### Finding the share of O replaced by P that gives Mg2As2O7 (C2/m) a chosen gap between filled and empty levels

The task is to find the share of O replaced by P at which the gap between filled and empty levels of Mg2As2O7 (C2/m) reaches 3.167 eV, within 0.200 eV. Calculations with PBE in Quantum ESPRESSO 7.5 answer it. The search is limited to 0, 4.76, 7.14 and 14.29 %. Runs cannot be made at any other setting.

The first run is at 7.14 %. It gives 0.310 eV. The value is too low. With only one run, the right direction is unclear. The second run, at 4.76 %, gives 0.406 eV. The target is still ahead in the same direction. The next setting is 0 %. It yields 3.137 eV. This is within the tolerance. The search ends.

All runs are collected below. The order is the order of calculation.

| share replaced (%) | gap between filled and empty levels (eV) |
|---|---|
| 7.14 | 0.310 |
| 4.76 | 0.406 |
| 0 | 3.137 |